This memo tracks a search on Hf (hcp). The strain along [11-20] under uniaxial stress is varied until the density is 13.149 g/cm³ within 0.009 g/cm³. All runs use PBE in VASP. Runs are possible at -1, 0, +1 and +2 % only.

We begin at 0 % and get 13.210 g/cm³.

It is known that stretching a crystal usually lowers its density. The value is too high, so +2 % is the next setting. It gives 13.095 g/cm³.

The last two points, joined by a straight line, hit the target near +1.1 %. Next run: +1 %. Result: 13.153 g/cm³.

This is within the tolerance. The search ends after three runs.